### Search over biaxial strain in the (0001) plane for a chosen strain normal to the plane of NaPd2 (P6_3/mmc)

For NaPd2 (P6_3/mmc), the biaxial strain in the (0001) plane giving a strain normal to the plane of -1.610 %, to within 0.200 %, was sought through a series of calculations with PBE in VASP 6.6.1. The runs were restricted to the following settings: -2.4, -1.2, +1.2 and +2.4 %.

At +1.2 %, the starting point, the result was -0.770 %.

The value so far was too high. Since a crystal that is stretched in a plane usually gets thinner across it, the next run used +2.4 %, which gave -1.523 %. With this value inside the tolerance, the search was complete after two runs.